**Selection of a crystal with a target maximum zone-centre phonon frequency without LO shift from crystals that contain fluorine**

Among 9 crystals that contain fluorine, the one with a maximum zone-centre phonon frequency without LO shift of 540.26 cm⁻¹, within 8.00 cm⁻¹, was sought. The maximum zone-centre phonon frequency without LO shift was calculated for one candidate at a time with r2SCAN in the unnamed plane-wave code.

Values of the volume per atom, obtained in earlier calculations, are available for all candidates and are listed below.

```
candidate        volume per atom (Å³)
CaF2 (rutile)                   15.84
Li2PbF6 (P321)                  11.81
Li2SiF6 (P321)                   9.63
CaF2 (Pnnm)                     15.83
Li2SnF6 (P321)                  11.28
MgF2 (rutile)                   10.85
Li2HfF6 (P-31m)                 10.86
CaF2 (fluorite)                 13.41
Li2GeF6 (P321)                  10.26
```

The selection was guided by earlier results for crystals that contain fluorine, in which a larger volume per atom is mostly accompanied by a lower maximum zone-centre phonon frequency without LO shift.

1. The first candidate is Li2HfF6, whose maximum zone-centre phonon frequency without LO shift was calculated as 590.62 cm⁻¹.
2. The target having been exceeded, Li2PbF6 was chosen for its larger volume per atom of 11.81 Å³. Its calculation gave 539.02 cm⁻¹.

With this, the sought crystal was found after two runs in total.